Shear modulus across crystals of three elements

Target: a shear modulus of 32.1 GPa, within 3.0 GPa. The candidates are 15 crystals of three elements. We run SevenNet-0 calculations in SevenNet, one crystal after another. The volume per atom of every candidate is already known from earlier calculations. Here they are.

```
candidate,structure,volume per atom (Å³)
MgFeGe,P-62m,15.05
In4N3F3,C2,14.48
NiAgF4,Cmmm,13.56
Zr2CO,Imma,12.70
VGeO4,P-42_1m,10.05
TiNbFe4,F-43m,12.98
NiCu2Ag,P4/mmm,13.12
GaIn3Sb4,Pm-3m,27.95
Mn2FePt9,P4/mmm,15.05
Al8Cu3Ir,C2,15.12
Li7HfO6,R3,9.99
MgCuO2,Pmn2_1,12.01
Sn4Se3S5,Cm,25.86
Al3Co2Ag,Cm,13.63
Hf2N2O,I4/mmm,17.42
```

The choice is guided by earlier results for crystals of three elements. They show that a larger volume per atom mostly comes with a lower shear modulus.

The search begins with Al3Co2Ag, which gives 45.6 GPa. This is too high. So we pick a crystal with a larger volume per atom: Hf2N2O, at 17.42 Å³. It gives 26.3 GPa. A linear estimate from the last two points suggests a volume per atom near 16.28 Å³. The closest remaining crystal is Al8Cu3Ir, at 15.12 Å³. The result is 6.0 GPa. The result for Al8Cu3Ir moved away from the target, against the rule of thumb. So the volume per atom is not all that matters. Since the value is too low, we look for a smaller volume per atom. In4N3F3 has 14.48 Å³. It gives 40.1 GPa. Above target. The next choice is MgFeGe, with a larger volume per atom of 15.05 Å³. Its result is 34.0 GPa. This crystal meets the target of 32.1 GPa within the tolerance. We stop here, after five runs.